Search among films with (010) faces that contain silicon for a target work function

Goal: find among 15 films with (010) faces that contain silicon a crystal whose work function is 4.70 eV, within 0.05 eV. Each candidate was calculated separately with PBE in VASP 6.6.1.

From earlier calculations we had the following values of mean nearest-neighbour distance for the candidates.

```
candidate           crystal structure                     film  mean nearest-neighbour distance (Å)
PdWSi(010)                       Pnma                    7.3 Å                               2.4135
Ni2PdPtSi4(010)                     –  12 Å, Pd at the surface                               2.3443
WMoSi4(010)                      Cmmm                   15.7 Å                               2.5750
W2Si3Ge(010)                     Amm2                    6.9 Å                               2.5437
CoIrSi2(010)                   Pmc2_1                   18.6 Å                               2.2991
W2MoSi6(010)                     Immm                    7.9 Å                               2.5503
RhSi(010)                           –   9 Å, Rh at the surface                               2.3888
VCoSi(010)                       Pnma                    7.1 Å                               2.3021
PtSi(010)                        Pnma                    5.5 Å                               2.3973
Ni2Pd2PtSi2Ge(010)                  –  12 Å, Pt at the surface                               2.3719
SiC(010)                           Cm                    5.6 Å                               1.6876
Ti2PdPtSi4(010)                     –  13 Å, Pd at the surface                               2.5004
TiSi(010)                        Cmmm                    8.4 Å                               2.6334
TiIrSi2(010)                   Pmc2_1                    4.7 Å                               2.4424
SrZn2Si2(010)                    Imm2                    8.9 Å                               2.6351
```

We used a trend from earlier results for films with (010) faces that contain silicon: those with a larger mean nearest-neighbour distance mostly have a smaller work function. For TiSi(010), the first candidate, the result was 3.60 eV. Since the result was too low, we chose VCoSi(010), with a smaller mean nearest-neighbour distance (2.3021 Å). Its result was 4.69 eV. That matched the target of 4.70 eV, and no further crystals were checked.